This brief records a search for the biaxial strain in the (0001) plane that brings the strain normal to the plane of Si3SnPbC3 (P3m1) to 0.148 %, to within 0.008 %, using rev-vdW-DF2 as implemented in VASP 6.6.1. The runs were restricted to -1.6, -0.8, +0.8 and +1.6 %, and no other settings can be evaluated.

At +1.6 %, the initial calculation yields -0.208 %. At this stage the result is too low. It is known that a crystal that is stretched in a plane usually gets thinner across it. The search therefore moves to +0.8 %, where the value is -0.096 %. From the last two runs, a linear estimate puts the target at approximately -0.94 %. The nearest setting that can be used is -0.8 %, which gives 0.145 %. At -0.8 %, the result of 0.145 % lies within the tolerance, and the search ends after three runs.

All runs are summarised in the following table in chronological order.

| strain (%) | normal strain (%) |
|---|---|
| 1.6 | -0.208 |
| 0.8 | -0.096 |
| -0.8 | 0.145 |